# Screening point defects in crystals that contain molybdenum for a wanted change in volume per atom

Which of these 11 point defects in crystals that contain molybdenum reaches a change in volume per atom of -1.1 % (within 0.1 %)? We check one candidate after another with PBE+D3(BJ) calculations in VASP 6.6.1. From previous calculations, we already know the distance to the site's neighbours of every candidate. They are listed below.

| candidate | crystal structure | defect | mean distance to neighbours (Å) |
|---|---|---|---|
| TiMoS4 | P-6m2 | 6.25% Cl | 2.48 |
| WMoTe2Se2 | P-6m2 | 12.5% Bi, +1.2% biaxial strain in the (0001) plane | 2.87 |
| WMoSe2S2 | P3m1 | 25% Cl | 2.58 |
| WMoSe4 | Pmma | S-doped, cell of 24 atoms | 2.41 |
| Mo4Te3Se5 | P3m1 | S-doped, cell of 36 atoms | 2.41 |
| MoS2 | P6_3/mmc | As-doped, cell of 24 atoms | 2.53 |
| TiMoSe2S2 | P-6m2 | In-doped, cell of 24 atoms | 2.59 |
| W2Mo2SeS7 | P3m1 | Cl-doped, cell of 48 atoms | 2.50 |
| MoSnS4 | Pmmn | As-doped, cell of 24 atoms | 2.57 |
| W3MoSe4S4 | P-6m2 | As-doped, cell of 36 atoms | 2.54 |
| WMoS4 | P-6m2 | 25% V | 2.34 |

Earlier results for point defects in crystals that contain molybdenum show that those with a larger distance to the site's neighbours mostly have a larger change in volume per atom. We use that to pick the next candidate. The first candidate is As-doped W3MoSe4S4, and its change in volume per atom comes out as -0.5 %. The result is above the target, so we move to a smaller distance to the site's neighbours and try Cl-doped W2Mo2SeS7, at 2.50 Å. It gives -0.4 %. The result for Cl-doped W2Mo2SeS7 moved away from the target, against the rule of thumb, so the distance to the site's neighbours is not all that counts here. We carry on with the search. To bring the value down, we choose a crystal with a smaller distance to the site's neighbours, namely S-doped WMoSe4 (2.41 Å). The result is -0.7 %. That is too high, so we pick a crystal with a smaller distance to the site's neighbours next: WMoS4 with 25% V, whose distance to the site's neighbours is 2.34 Å. It gives -1.1 %. The result falls inside the tolerance, so this crystal is the one we were after.